## Step by step: reaching a chosen mean nearest-neighbour distance in K3P (P6_3/mmc) by changing the thickness of a film with (0001) faces

Using PET-OMat-S in UPET, we calculate the mean nearest-neighbour distance of K3P (P6_3/mmc) at several settings of the thickness of a film with (0001) faces, looking for the one that gives 3.3606 Å within 0.0040 Å. Runs are available at 5.1, 10.1, 15.2 and 20.3 Å and at no other settings.

We start at 20.3 Å and get 3.3479 Å. The value from the first run, made at the end of the range, is too low. The remaining settings all lie on one side, so 15.2 Å comes next. It yields 3.3585 Å. This is within the tolerance of the target, so the search ends here after two runs.